# Share of Hf replaced by Nb that gives HfTe2 (CdI2 type) the wanted lattice parameter c

For HfTe2 (CdI2 type), the lattice parameter c depends on the share of Hf replaced by Nb. This search finds the share of Hf replaced by Nb that gives a lattice parameter c of 6.798 Å, within 0.004 Å. The calculations are done with r2SCAN+D3(BJ) in VASP. Runs are possible only at the following settings: 0, 33.3, 66.7 and 100 %.

At 0 %, the first run gives 6.758 Å. The first run used the setting at one end of the range, and its value is too low. Only settings on one side of it remain. The next run uses 66.7 %. It gives 6.799 Å. This value lies within the tolerance. The search is complete after two runs. The exact target of 6.798 Å corresponds to about 65.1 %, interpolated from the runs.